For AlGaIn2P4 (Pm), the question is which share of P replaced by Si gives a maximum gap near the Fermi level of 1.164 eV, within 0.050 eV. Calculations with r2SCAN, run in the unnamed plane-wave code, are used to answer it. Keep in mind that runs exist only for 0, 6.25, 12.5 and 25 %, so the answer must be one of these settings.

The search starts at 25 %, and the value there is 0.561 eV.

Run one used an extreme setting and fell short of the target. With only one direction left to try, 12.5 % came next and gave 1.174 eV.

Since this lies within the tolerance, the search is finished.